**GaIn3Te4 (I422) and biaxial strain in the (110) plane: a step-by-step search for a wanted volume per atom**

Our question is at what biaxial strain in the (110) plane the volume per atom of GaIn3Te4 (I422) reaches 33.6 Å³, allowing a tolerance of 0.1 Å³. To answer it, we run calculations with r2SCAN in VASP. Only -3, -1.5, 0, +1.5 and +3 % are available as settings for the runs, and any answer must be chosen from among them.

Our first calculation, at 0 %, yields 32.2 Å³. Because the current value is too low, we need to push it the other way. Here a basic physical fact helps: stretching a crystal usually gives it more volume. Following it, we choose +1.5 % and obtain 32.9 Å³. The last two runs define a straight line that crosses the target at around +3.0 %. At +3 %, the closest setting to that, the result is 33.6 Å³. This is close enough to 33.6 Å³ to count as a match, so no further runs are needed. In total we made three runs.